Our question: at what biaxial strain in the (0001) plane does the minimum direct gap of Sn3SeS5 (P3m1) reach 2.673 eV, within 0.006 eV? We answer it with PBE0@PBE calculations in GPAW. All structures had already been relaxed with PBE+D3(BJ). The calculations here used those structures. Runs are possible at -0.75, 0, +0.75 and +1.5 %, and at no other setting.

We start at 0 %. The result is 2.661 eV. That is too low. One run does not tell us which way to go. So we make a second run, at +1.5 %. It gives 2.544 eV. The last step went the wrong way. So we go to the other side, to −0.75 %. It gives 2.691 eV. No setting reaches the target. The target of 2.673 eV lies between the results for −0.75 % and 0 %, which are neighbours, but neither is within the tolerance. The closest is 0 %, with 2.661 eV. A straight line between the two results reaches the target at about −0.30 %.